The aim is to find the biaxial strain in the (11-20) plane at which MoSiGe (P3_212) has an in-plane stress of 6.0 GPa, within 0.7 GPa. Method: PBEsol in VASP. Runs are possible only at the following settings: -1.5, -0.75, +0.75 and +1.5 %.

First run: -0.75 %, result -3.6 GPa. +0.75 % comes next, because more stretching needs more tensile stress and the value so far is too low. It gives 3.3 GPa. A straight line through the two latest runs points to about +1.34 %. The run at +1.5 %, closest to it, gives 6.4 GPa. That result is close enough to 6.0 GPa. The search stops after three runs.